The aim is to find, among 11 crystals that contain germanium, a crystal whose band gap is 3.8 eV to within 0.2 eV. Each candidate is calculated in turn with rSCAN using VASP. The crystal structures were relaxed beforehand with PBEsol. The mean atomic mass, known beforehand for all candidates, is given in the table below.

| candidate | mean atomic mass (u) |
|---|---|
| Ca6SiGeO2 (Imm2) | 37 |
| Si3Ge3N8 (Pm) | 30 |
| W3Si5Ge (Cm) | 85 |
| SiGe (R3m) | 50 |
| Tl2Ge2Br3Cl3 (P-4m2) | 90 |
| Ca12Si3GeO4 (Pmm2) | 35 |
| Ge2SnTe3 (P-3m1) | 108 |
| Si9Ge5 (R3m) | 44 |
| Si3GeO8 (Cmmm) | 24 |
| TiGeO4 (Cmmm) | 31 |
| PtIr3Ge4 (Pm) | 133 |

Earlier results for crystals that contain germanium show that those with a higher mean atomic mass mostly have a smaller band gap, which helps guide the choice of the next candidate.

The search begins with W3Si5Ge, for which the band gap is 0.0 eV. That is too low, so the next candidate should have a mean atomic mass that is lower: Si3GeO8, with 24 u. It gives 4.6 eV. Drawing a straight line through the two most recent results suggests a mean atomic mass near 35 u, so the next candidate is Ca12Si3GeO4, with 35 u, which yields 0.3 eV. From a straight line through the last two points, the target should lie at a mean atomic mass of around 26 u. Si3Ge3N8, at 30 u, is the closest of those left and gives 3.8 eV. The result for Si3Ge3N8 is 3.8 eV, close enough to 3.8 eV, so the search stops there after four runs.